For InN (zinc blende), I searched for the share of N replaced by As that gives a Debye temperature of 342.0 K within 10.0 K, using PBEsol in VASP. There are no runs outside 0, 25, 50, 75 and 100 %, so intermediate settings cannot be checked.

At 0 % the result is 370.2 K. Result of the first run is too high, and it was taken at the outermost setting. The search therefore continues on the only side left, with 50 %, giving 252.6 K. The target lies between the results at 0 % and 50 %, so next is 25 %: 298.8 K. The search ends without a setting inside the tolerance. 342.0 K lies between the results of the neighbouring settings 0 % and 25 %. Of the two, 0 % is closer, with 370.2 K. Drawing a straight line between both results gives about 10 % at the target.